### Search among crystals that contain lithium for a target band gap

The band gap of 11 crystals that contain lithium is calculated one by one with PBE in Quantum ESPRESSO until one comes to 0.688 eV within 0.100 eV.

The table lists the formation energy of every candidate, taken from earlier calculations.

```
candidate,structure,formation energy (eV/atom)
LiNiO2,Fd-3m,-1.2665
RbLiNb2O6,R3,-2.5416
Li2FeOsN6,R-3,0.7099
Li16Ta2N8O,R-3,-0.9472
LiTa2AuO6,R3,-2.1704
LiAgPdO2,Imm2,-0.7132
LiCuI2,P4/mmm,-0.6360
LiMnFeO4,Imma,-1.6536
LiScN2O7,C2,-0.9335
LiCo6P4,P-6m2,-0.6298
KLiNbSbO6,R3,-1.9819
```

Earlier results for crystals that contain lithium show that those with a higher formation energy mostly have a smaller band gap. This trend guides the choice of candidates, and it applies only to crystals that contain lithium.

First candidate: Li2FeOsN6, giving 0.000 eV.

This is too low, so a crystal with a lower formation energy is next: LiCo6P4, with -0.6298 eV/atom. It gives 0.000 eV.

Too low: the search moves to a lower formation energy, choosing Li16Ta2N8O (-0.9472 eV/atom). The result is 3.423 eV.

Linear estimate: a formation energy of about -0.6936 eV/atom. The nearest remaining candidate, LiAgPdO2 (-0.7132 eV/atom), gives 0.721 eV.

This crystal is the one sought, and the search ends after four runs.